**The biaxial strain in the (001) plane at which TiGeO4 (P-42_1m) reaches a chosen mean nearest-neighbour distance**

This section determines the biaxial strain in the (001) plane for which TiGeO4 (P-42_1m) attains a mean nearest-neighbour distance of 1.8949 Å, to within 0.0009 Å, using r2SCAN calculations in VASP 6.6.1. It should be kept in mind that the runs are restricted to the settings -2.25, -1.5, -0.75 and 0 %.

The search begins at 0 %, where the result is 1.9028 Å. Stretching a crystal usually moves its atoms apart, as is known from physics. With the current value too high, this fixes the side on which the next setting lies, and −1.5 % was therefore run. Its result was 1.8948 Å. This is close enough to the target to end the search, which took two runs in total.